### Finding the biaxial strain in the (001) plane that gives CoNiSi2 (Pmc2_1) the wanted in-plane stress

This search concerns CoNiSi2 (Pmc2_1). We want the biaxial strain in the (001) plane at which its in-plane stress is -1.6 GPa, within 0.3 GPa. All runs use r2SCAN in VASP 6.6.1. You can run the calculation at -1, -0.5, +0.5 and +1 %, but at no other setting.

We start at +0.5 %. The result is 1.5 GPa. The value so far is too high. Since more stretching needs more tensile stress, we move to -1 %. It gives -3.2 GPa. A linear estimate from the last two runs gives about -0.49 %. The nearest setting available is -0.5 %. There we get -1.6 GPa. We are close enough to -1.6 GPa now, so we stop. In total we made three runs.

Here are all the runs, listed in the order in which they were done.

```
strain (%)	in-plane stress (GPa)
0.5	1.5
-1	-3.2
-0.5	-1.6
```